**A screen of crystals that contain tellurium by density**

Here the question is which of 11 crystals that contain tellurium gives a density of 6.317 g/cm³. A deviation of 0.100 g/cm³ is allowed. The density is calculated candidate by candidate, using LDA in SIESTA 5.4.2. Each candidate comes with a known mean atomic mass. The values are listed here.

```
candidate,structure,mean atomic mass (u)
Ge2BiSb3Te8,Cm,124.3
Au8TeSe4S3,P3m1,132.2
W3MoTe3Se5,P3m1,118.8
ZrTe3,P2_1/m,118.5
Ti2W2Te6SeS,Pm,111.7
Bi2Te2S,R-3m,141.0
Mg3Te2Se,I-4m2,67.8
GaAgTe2,I-42d,108.2
Li2AuAsTe4,P-42m,99.5
Zn5TeSe4,I-4m2,77.0
BiSbTe2S,C2/m,123.6
```

Earlier results cover crystals that contain tellurium. In them, the density is mostly higher where the mean atomic mass is higher. This helps decide which candidate to try.

The first calculation is for W3MoTe3Se5. It gives a density of 9.245 g/cm³. This lies above the target. A lower mean atomic mass should help. Zn5TeSe4 is taken next, with a mean atomic mass of 77.0 u. The result is 5.677 g/cm³. The value falls short. So the search moves to a higher mean atomic mass. Next is Li2AuAsTe4, with 99.5 u. It yields 5.717 g/cm³. This lies below the target. A higher mean atomic mass should help. GaAgTe2 is taken next, with a mean atomic mass of 108.2 u. The result is 6.160 g/cm³. Use a straight line through the two latest results. It suggests a mean atomic mass of about 111.3 u. The nearest candidate left is Ti2W2Te6SeS, at 111.7 u. It gives 7.840 g/cm³. In all, five runs were made. None of them gave the wanted crystal. By the rule that guided the search, its mean atomic mass should be between 108.2 u and 111.7 u. No untried candidate has a mean atomic mass in that range. The closest value, 6.160 g/cm³, was found for GaAgTe2.